Among 10 crystals that contain lead, one with an effective hole mass of 0.789 mₑ, to within 0.020 mₑ, is sought. Each candidate is calculated in turn with TASK in GPAW. All calculations use crystal structures relaxed previously with HSE06.

Earlier calculations give the minimum direct gap for every candidate, as listed below.

```
candidate     structure  minimum direct gap (eV)
ZnBePbSe3          P3m1                      1.8
MgZnPbSe3          P3m1                      2.5
ZnSnPbSe3          P3m1                      2.1
Cu2GePbSe2S2         C2                      1.6
SnPb5Te6           C2/m                      1.3
Sr3PbO4           Pm-3m                      2.5
ZnHgPbSe3          P3m1                      1.7
ZrSnPb2O6          Pmm2                      4.2
ZnCdPbSe3          P3m1                      2.5
Au2SiPbS4          I222                      2.7
```

The choice among crystals that contain lead is guided by earlier results. Within crystals that contain lead, a larger minimum direct gap mostly comes with a larger effective hole mass.

For ZnHgPbSe3, the first candidate, the effective hole mass comes out as 0.644 mₑ.

The target lies above this value, so ZnSnPbSe3, at a larger minimum direct gap of 2.1 eV, is calculated next: 0.646 mₑ.

Since the value is below the target, MgZnPbSe3 is chosen for its larger minimum direct gap of 2.5 eV. Its result is 0.782 mₑ.

The search ends with this crystal, which meets the target of 0.789 mₑ after three runs.